Finding the pressure at which Al3B5N8 (Pmm2) reaches a chosen density

This part asks at which pressure the density of Al3B5N8 (Pmm2) comes to 2.723 g/cm³, with a tolerance of 0.010 g/cm³. To answer this, calculations were run with rev-vdW-DF2 in Quantum ESPRESSO. Only a fixed set of settings is available for the runs, namely 0, 1.5, 3, 4.5 and 6 GPa.

The first run, at 6 GPa, gives 2.779 g/cm³.

At this stage the value is too high. Since pressure raises the density, the search moved to 4.5 GPa, and the calculation there gave 2.721 g/cm³. The result is within the tolerance, so the search is complete after two runs.